Task: among 9 crystals that contain magnesium, find one with a formation energy of -0.813 eV/atom, within 0.100 eV/atom. Each candidate is calculated separately with SevenNet-l3i5 in SevenNet.

Each candidate's mean atomic mass is given below. It does not need to be calculated:

```
candidate     structure  mean atomic mass (u)
MgCd2Se3           P3m1                  81.0
MgPb4Te2Se3          Cm                 134.5
ScAlMgO4           Imma                  22.9
MgZn2SnO4          C2/m                  42.2
Mg2Zn4CdSnO8         P1                  41.8
Mg2Al3InO8         R-3m                  26.6
Mg2SnO4            Pbam                  33.0
La2MgSiO6        P4/mmm                  42.6
MgZn3Se4          Pm-3m                  67.0
```

Earlier results for crystals that contain magnesium show that those with a higher mean atomic mass mostly have a higher formation energy, and this guides the choice. As a first candidate, Mg2Al3InO8 gives -2.653 eV/atom. With the value below the target, MgCd2Se3 is chosen for its higher mean atomic mass of 81.0 u. It yields -0.826 eV/atom. The search among the candidates therefore ends with this crystal, whose result lies within the tolerance.